Calculations with PBE+D3(BJ) in VASP 6.6.1 determine at which biaxial strain in the (0001) plane the strain normal to the plane of Hf2TeSe2S (P3m1) reaches 0.643 %, to within 0.090 %. No setting other than -2.4, -1.2, +1.2 and +2.4 % can be run.

The search starts at +1.2 %, which gives −0.595 %. The current value is too low, and a crystal that is stretched in a plane usually gets thinner across it. This points to −2.4 % as the next setting. It gives 0.939 %. Drawing a straight line through the last two points puts the target near −1.7 %. At −1.2 %, the nearest available setting, the value is 0.476 %. The search ends without a match. The neighbouring settings −2.4 % and −1.2 % give results on either side of 0.643 %, both outside the tolerance. −1.2 % comes closest, with 0.476 %. Linear interpolation puts the target at about −1.6 %.